ZnTe (wurtzite): solving for the biaxial strain in the (0001) plane at a wanted volume per atom

Target: volume per atom of ZnTe (wurtzite) equal to 30.08 Å³ within 0.08 Å³, varying biaxial strain in the (0001) plane. Method PET-OMat-S, code UPET. Only -1.2, 0, +1.2 and +2.4 % can be run, and nothing in between.

The initial calculation at 0 % gives 29.57 Å³.

The value so far is too low. Since stretching a crystal usually gives it more volume, the next setting to try is +2.4 %, which gives 30.67 Å³.

From a linear estimate the target lies at about +1.1 %, so next is +1.2 %, the closest available. It gives 30.12 Å³.

That is close enough to 30.08 Å³ to be within the tolerance, so no further runs are needed.

Below is the complete record of runs, in chronological order.

| strain (%) | volume per atom (Å³) |
|---|---|
| 0 | 29.57 |
| 2.4 | 30.67 |
| 1.2 | 30.12 |